Which of 12 crystals of space group P3m1 has an effective electron mass of 0.25 mₑ, within 0.03 mₑ? The effective electron mass is calculated with PBEsol in Quantum ESPRESSO for one candidate at a time. The crystal structures were relaxed beforehand with PBE.

Earlier calculations give the following values of minimum direct gap for the candidates.

```
candidate    minimum direct gap (eV)
MgZn5Cd2Se8                      0.7
TiSiC2                           1.3
MgZnCdSe3                        0.8
Sc2InBN4                         1.0
MgZn5Cd2S8                       1.5
Zn5PbSe3S3                       1.2
YAl2InN4                         1.3
InBN2                            0.7
MgZn5Cd2Te8                      0.8
MgPbTeSe                         1.8
Sc2GaInN4                        1.3
Al3GaIn2N6                       1.0
```

Among crystals of space group P3m1, a larger minimum direct gap mostly goes with a larger effective electron mass, according to earlier results. The search uses this. The first candidate is TiSiC2, with an effective electron mass of 0.89 mₑ. Above target. InBN2, whose minimum direct gap is smaller at 0.7 eV, gives 0.16 mₑ. That is too low. Next comes a crystal with a larger minimum direct gap: MgZn5Cd2Te8, at 0.8 eV. It gives 0.08 mₑ. MgZn5Cd2Te8 moves the value away from the target. The rule of thumb fails here, and minimum direct gap is not the only factor. The search continues. To raise the result, the search moves to a larger minimum direct gap: Sc2InBN4, with 1.0 eV, gives 0.23 mₑ. This crystal satisfies the search for 0.25 mₑ. Total: four runs.